Among 15 crystals of space group Cm, one is sought whose band gap equals 1.182 eV, to within 0.100 eV. Candidates are calculated one after another with AM05, using VASP 6.6.1. The atomic positions and cell shapes were taken from earlier relaxations carried out with PBEsol.

For all candidates, the mean atomic mass is available beforehand and appears in the table that follows.

```
candidate      mean atomic mass (u)
Au3Sn2Sb2                    153.12
CdPbTe2                      143.70
ScGa2B3N6                     25.07
AlGa2BN4                      29.16
TiNb2WS8                      56.17
AlGaIn2O6                     42.23
TiNb2VS8                      45.09
Sr5Mo5Si6                     67.90
NaLi2Sc3N3Cl3                 26.68
ZnCd3S4                       66.36
In2Ag2Si                      94.69
HfSiC2                        57.65
Si6Ge3C                       39.84
AlIn3O6                       46.74
Pd3Sn2Sb2                    114.31
```

The choice of candidates rests on earlier findings for crystals of space group Cm, according to which their mean atomic masses and band gaps mostly vary in opposite directions.

The search begins with In2Ag2Si, for which the calculation gives 0.000 eV. Since the value falls short of the target, the search turns to a crystal with a lower mean atomic mass, namely HfSiC2 (57.65 u). The result is 0.657 eV. A linear estimate based on the last two calculations gives a mean atomic mass of approximately 28.05 u. The search continues with AlGa2BN4, whose mean atomic mass of 29.16 u is the nearest available, and obtains 2.851 eV. The last two results, taken along a straight line, suggest a mean atomic mass near 50.83 u. Among those not yet calculated, AlIn3O6 comes closest at 46.74 u. Its result is 1.182 eV. With this value the search is complete, as this crystal meets the requirement.